Task: find, among 11 crystals that contain aluminium, a crystal whose volume per atom is 33.7 Å³ (tolerance 0.7 Å³). Method: PET-OMat-S, program: UPET, one candidate per run.

The mean atomic mass is already known for each candidate and is listed below.

```
candidate            structure  mean atomic mass (u)
LaAlO3        cubic perovskite                  42.8
Al2GaBN4                  Ama2                  23.8
Ti3TaAl6Ni2               P2/m                  50.3
YAlB2N4                   P3m1                  24.2
Al3Ga2As3N2                 Cm                  47.3
Zr6AlSiC4                P-6m2                  54.2
AlGaIn4As2P4              C222                  69.1
TiAlSi                    Fdd2                  34.3
Al2In3Sb5                  R3m                 100.7
NbAl2                     Fddd                  49.0
Al3Ga3Sb4As2                Pc                  77.2
```

Earlier results for crystals that contain aluminium show that those with a higher mean atomic mass mostly have a larger volume per atom. This guides the choice of the next candidate. The search begins with AlGaIn4As2P4, which gives 25.4 Å³. Too low, so a higher mean atomic mass is chosen: Al2In3Sb5, at 100.7 u. Result: 33.9 Å³. The result is within the tolerance, so this is the crystal that was looked for.